Among 11 crystals of space group C2/m, the aim is one with a formation energy of −1.807 eV/atom, within 0.080 eV/atom. Candidates are calculated one after another with PBE in VASP. Earlier calculations already give the mean nearest-neighbour distance of every candidate. They are listed below.

| candidate | mean nearest-neighbour distance (Å) |
|---|---|
| Al5Cu3Ag2 | 2.52 |
| SrHfAu8Sb4 | 2.82 |
| AlIn3N4 | 2.20 |
| Ti3Bi4O12 | 2.00 |
| Mg9ZnCd2O12 | 2.14 |
| Ga4Ni3 | 2.44 |
| Al3Co2Cu | 2.49 |
| Hf6TaC7 | 2.29 |
| AlGaIn2Cd2O8 | 2.04 |
| Mn2Co4NiPdO8 | 1.90 |
| Ta4NbCrC4 | 2.16 |

For crystals of space group C2/m, earlier results show a higher formation energy mostly in those with a larger mean nearest-neighbour distance. The search follows this. The search begins with Hf6TaC7, whose formation energy is −0.985 eV/atom. Since the value is too high, the next choice is Ti3Bi4O12, whose mean nearest-neighbour distance is smaller at 2.00 Å. The result is −2.093 eV/atom. The linear estimate from the last two results is a mean nearest-neighbour distance of about 2.07 Å. The closest remaining candidate is AlGaIn2Cd2O8, at 2.04 Å, giving −1.721 eV/atom. No crystal was found. Given the results so far and the rule that set the order of the search, the window for the mean nearest-neighbour distance is 2.00 Å to 2.04 Å. None of the remaining candidates lies in that window. The closest result: AlGaIn2Cd2O8, with −1.721 eV/atom.